The goal is a formation energy of -2.070 eV/atom, to within 0.100 eV/atom, among 11 crystals that contain silicon. Candidates are calculated one after another with PBEsol+D3(BJ) in SIESTA.

Earlier calculations give the following volumes per atom for the candidates.

```
candidate      structure  volume per atom (Å³)
Si5SnN8               Pm                11.152
SnSiO4            Pmn2_1                 9.994
Si3SnC4            P-43m                11.517
SiC          zinc blende                10.310
SiGe2PbN4O2           P1                13.940
SiSn5N8               Pm                14.909
SiSn3C4            P-43m                14.329
SrSi6N8             Imm2                11.602
ZnSiO3               R-3                 8.872
MgSiP2             I-42d                20.442
MgSiO3              R-3c                10.194
```

In earlier results for crystals that contain silicon, volumes per atom and formation energies mostly rise together: a larger volume per atom, a higher formation energy. The selection follows this trend.

SrSi6N8 comes first and gives -1.472 eV/atom. Since that is too high, SnSiO4, with a smaller volume per atom of 9.994 Å³, is next. Result: -2.121 eV/atom. This crystal is the one sought, and the search ends here.